The task: find the biaxial strain in the (001) plane at which Ti4VCN4 (Immm) has a volume per atom of 9.11 Å³, give or take 0.02 Å³. Calculations with PBEsol, run in Quantum ESPRESSO, will answer it. You cannot pick any value you like here. Runs are possible at -1.6, -0.8, 0, +0.8 and +1.6 %, and at no other settings.

To begin, a run at +0.8 % yields 9.31 Å³. So far the value is too high. Since stretching a crystal usually gives it more volume, the next setting should lie on the side this points to, so we try 0 %. It gives 9.21 Å³.

Next, we draw a straight line through the last two points. It meets the target near -0.80 %, so we run at -0.8 %, the closest setting, and get 9.11 Å³. Since this lies within the tolerance, no further runs are needed.